The pressure at which the density of CaCO3 (R-3c) attains 2.69 g/cm³, within 0.03 g/cm³, was located by means of PET-OMat-S calculations in UPET. Runs are available at 0, 5, 10 and 20 GPa and at no other settings.

We began at 0 GPa, which yielded 2.62 g/cm³.

The value obtained so far was too low. Since pressure raises the density, the next run used 10 GPa, which gave 2.93 g/cm³.

The results at 0 GPa and 10 GPa bracket the target. A run at the intermediate setting 5 GPa yielded 2.78 g/cm³.

No setting met the tolerance. The target of 2.69 g/cm³ lies between the results for 0 GPa and 5 GPa, which are neighbouring settings, but neither result is close enough. The nearer of the two is 0 GPa, with 2.62 g/cm³, and linear interpolation between them places the target at about 2.2 GPa.

The following table gathers every run mentioned in this section, arranged in the order in which each was made.

```
pressure (GPa)  density (g/cm³)
0                          2.62
10                         2.93
5                          2.78
```